### Searching crystals of space group Cm that contain nitrogen for a crystal with the wanted band gap

I search 11 crystals of space group Cm that contain nitrogen for a band gap of 1.27 eV, within 0.06 eV. Each candidate gets its own PBE calculation in VASP. Here is the mean nearest-neighbour distance for each candidate, as known from earlier calculations.

| candidate | mean nearest-neighbour distance (Å) |
|---|---|
| AlIn5As2N4 | 2.1875 |
| Y2InBN4 | 1.8237 |
| Zr3HfC2N2 | 2.3057 |
| Zr3Hf3CN5 | 2.2758 |
| Sc2AlGaN4 | 2.1225 |
| Sc5InN6 | 2.1538 |
| MgGe2PbN4 | 1.9443 |
| Ga3Sb3As2N4 | 2.1130 |
| YSc2In2N5 | 2.2846 |
| Sc3Al3Ga2N8 | 2.0581 |
| Sc2AlBN4 | 1.7663 |

I let earlier results for crystals of space group Cm that contain nitrogen guide the choice. In those, the band gap is mostly smaller where the mean nearest-neighbour distance is larger.

AlIn5As2N4 goes first, at 0.00 eV. That is too low, so I take a crystal with a smaller mean nearest-neighbour distance next: MgGe2PbN4, whose mean nearest-neighbour distance is 1.9443 Å. It gives 1.26 eV. It falls within the tolerance, so this crystal is the one, found after two runs.